For InClO (single layer), the biaxial strain in its plane was sought at which the band gap equals 2.409 eV to within 0.010 eV, using SIESTA 5.4.2 with optB88-vdW. The runs are restricted to the settings -1.2, 0, +1.2 and +2.4 %.

The first setting tested was −1.2 %, giving 2.465 eV.

The first run was made at the extreme end of the available settings, and its result was too high. Only settings on one side therefore remain, and 0 % was taken next. It gave 2.411 eV.

With this result inside the tolerance, the search was concluded after two runs.